From a set of 9 crystals of space group Cm, a crystal with a formation energy of -1.30 eV/atom is sought, with a tolerance of 0.06 eV/atom. The formation energy is computed for one candidate at a time using PBE in SIESTA 5.4.2. The table below lists the previously calculated volume per atom for each of the candidates.

| candidate | volume per atom (Å³) |
|---|---|
| TaWSi2Ge2 | 15.18 |
| WMo2Si5Ge | 14.03 |
| Al3GaSb3N | 24.36 |
| AlGa3As2N2 | 17.55 |
| GaIn3O6 | 13.88 |
| Si9C | 18.32 |
| MgZn3O4 | 12.30 |
| Al6SbN5 | 13.89 |
| HfTaNb5N7 | 11.07 |

In earlier results for crystals of space group Cm, those with a larger volume per atom have mostly shown a higher formation energy. The search makes use of this relation when selecting candidates.

The first calculation is carried out for Al3GaSb3N and yields a formation energy of -0.14 eV/atom.

Being above the target, this result points to a crystal with a smaller volume per atom. AlGa3As2N2, whose volume per atom is 17.55 Å³, gives -0.22 eV/atom.

As the result is too high, a candidate with a smaller volume per atom is taken next. For HfTaNb5N7 (11.07 Å³), the calculation gives -1.30 eV/atom.

This is the crystal that was sought, and the search concludes here.